### Shear strain between [110] and [001] and the band gap of Mg4TiSnO8 (F-43m)

GLLB-SC calculations in GPAW locate the shear strain between [110] and [001] that gives Mg4TiSnO8 (F-43m) a band gap of 5.616 eV, within 0.010 eV. The structures are relaxed with r2SCAN first and then used as they are. The setup permits calculations at 0, +1.5, +3 and +4.5 % and at no other settings.

A first calculation at 0 % returns 5.774 eV. The search opens at the extreme end of the range, and the result there is too high. That leaves settings on one side only. We run +3 % next and obtain 5.623 eV. That meets the target of 5.616 eV within the tolerance, and the search stops.